Screening crystals of space group Fm-3m for a target lattice parameter a

The aim is to find, among 9 crystals of space group Fm-3m, one with a lattice parameter a of 8.040 Å within 0.010 Å. Candidates are calculated one by one using PBEsol+U in SIESTA.

The mean atomic mass of each candidate is already known and is listed below.

```
candidate  mean atomic mass (u)
Sr2LuFeO6                 50.20
Cs2KCrF6                  47.09
Sr2YFeO6                  41.60
Ba2ZnWO6                  61.99
Ba2ZrTiO6                 50.97
KLaTi2O6                  36.97
SrCaTi2O6                 31.94
Ba2HfTiO6                 59.70
Ba2TiSnO6                 53.72
```

Earlier results for crystals of space group Fm-3m show that those with a higher mean atomic mass mostly have a larger lattice parameter a, and this guides the choice of the next candidate.

For the first candidate, Cs2KCrF6, the result is 8.929 Å. The result lies above the target. We therefore move to a lower mean atomic mass and try SrCaTi2O6 (31.94 u), which gives 7.801 Å. Linear estimate for the mean atomic mass at the target: about 35.15 u. Nearest remaining candidate: KLaTi2O6, at 36.97 u, giving 7.828 Å. The result lies below the target. We therefore move to a higher mean atomic mass and try Sr2YFeO6 (41.60 u), which gives 8.020 Å. After four runs, the workflow stops without finding a suitable crystal. The rule that guided the search, taken together with the values obtained, places the required mean atomic mass between 41.60 u and 47.09 u. No untried candidate lies within that interval. The nearest value came from Sr2YFeO6, with 8.020 Å.